### Selection of a crystal from films that contain cadmium by its ionisation energy

The search is for a crystal among 11 films that contain cadmium whose ionisation energy is 6.22 eV within 0.08 eV. Calculations with r2SCAN in VASP are done for one candidate at a time. The crystal structures had been relaxed beforehand with PBEsol, a different method from the one used here. For each candidate, band gap is already known from earlier calculations and is listed here:

```
candidate          crystal structure                    film  band gap (eV)
Cd2BiAs(010)                       –  8 Å, Bi at the surface           0.51
Cd2AsCl(11-20)                  P3m1                   8.9 Å           1.02
Zn3CdHgS5(11-20)                 R3m                   5.9 Å           2.16
Cd2SnO4(010)                    Pbam                  14.9 Å           0.97
CdGeP2(110)                    I-42d                   6.1 Å           0.76
SrCd2SbAs(11-20)                   –  9 Å, As at the surface           0.86
CdS(11-20)                  wurtzite                   8.3 Å           2.34
Zn2CdHgS4(010)                    Cm                   7.9 Å           2.22
MgCd3S4(010)                  P2_1/m                   3.8 Å           1.60
Cd2PI(11-20)                     R3m                   8.7 Å           1.78
MgCd3Te2S2(11-20)                R3m                   8.7 Å           2.00
```

Earlier results for films that contain cadmium indicate that those with a larger band gap mostly have a higher ionisation energy, and the choice was guided by this. The first candidate is MgCd3S4(010), for which an ionisation energy of 5.66 eV is obtained. The value is too low. A candidate with a larger band gap, MgCd3Te2S2(11-20) at 2.00 eV, was calculated next and yields 5.85 eV. This is too low, so a crystal with a larger band gap is taken next: CdS(11-20), with a band gap of 2.34 eV. It gives 6.38 eV. A straight line through the last two results puts the target at a band gap of about 2.24 eV. Of the remaining candidates, Zn2CdHgS4(010) comes nearest (2.22 eV), and it gives 6.25 eV. The result lies within tolerance, so this is the crystal being searched for.